# Crystals that contain cadmium: selection by band gap

The search covers 12 crystals that contain cadmium, with the goal of a band gap of 0.76 eV to within 0.08 eV. Candidates are calculated one by one with PBE as implemented in GPAW. Structural relaxation was done separately, with PBEsol, before the properties were calculated. The following table gives the known mean atomic mass of every candidate.

| candidate | mean atomic mass (u) |
|---|---|
| V2Cd2O7 (C2/m) | 40 |
| Cd2TeSe (Cm) | 108 |
| MgGa3InCdO8 (R3m) | 42 |
| MgCd5O6 (P31m) | 57 |
| CdTe (NiAs type) | 120 |
| TlCd (P4/mmm) | 158 |
| ZnCd2S3 (Imm2) | 64 |
| MgZn2CdO4 (Cm) | 41 |
| MgZn2Cd3O6 (Cm) | 49 |
| Cd4TeSeS2 (I-42m) | 90 |
| Al2Cd4CuIr (R3m) | 95 |
| ZnCd2Te2Se (P3m1) | 104 |

The choice is guided by earlier results for crystals that contain cadmium, in which a higher mean atomic mass was mostly accompanied by a smaller band gap.

For the first candidate, ZnCd2Te2Se, the calculated band gap is 0.20 eV.

The value falls short of the target. The next choice is Cd4TeSeS2, which has a lower mean atomic mass of 90 u, and the calculation gives 0.70 eV.

Since this result is within the tolerance of the target value, the search among the candidates is complete.